**Screening crystals that contain gallium by effective electron mass**

Which of 8 crystals that contain gallium has an effective electron mass of 0.34 mₑ, to within 0.01 mₑ? The effective electron mass is calculated for one candidate at a time, with PBEsol+D3(BJ) in SIESTA 5.4.2. Each crystal structure was first relaxed with PBE, and the calculations were then performed on the relaxed structures. The following table gives the minimum direct gap for each candidate, as found in earlier calculations.

\begin{tabular}{lr}
\hline
candidate & minimum direct gap (eV) \\
\hline
Al2Ga2AsP3 (Fmm2) & 1.567 \\
AlGaIn2O6 (P-6m2) & 1.774 \\
Al3GaIn2N6 (P3m1) & 1.058 \\
Al3GaInAs5 (R3m) & 0.340 \\
Zn2Al3GaO8 (Cm) & 2.231 \\
CsGaBrF2 (Imm2) & 3.170 \\
AlGa2In3N6 (Cm) & 0.611 \\
AlGa2In3P6 (Cm) & 0.830 \\
\hline
\end{tabular}

Among crystals that contain gallium, a larger minimum direct gap has mostly gone with a larger effective electron mass in earlier results. This helps us decide which candidate to try. The first candidate is AlGa2In3P6, whose effective electron mass comes out at 0.10 mₑ. Since the value is too low, we try Al2Ga2AsP3, whose minimum direct gap is larger at 1.567 eV. The result is 0.34 mₑ. This crystal meets the requirement, so no further candidates need to be checked.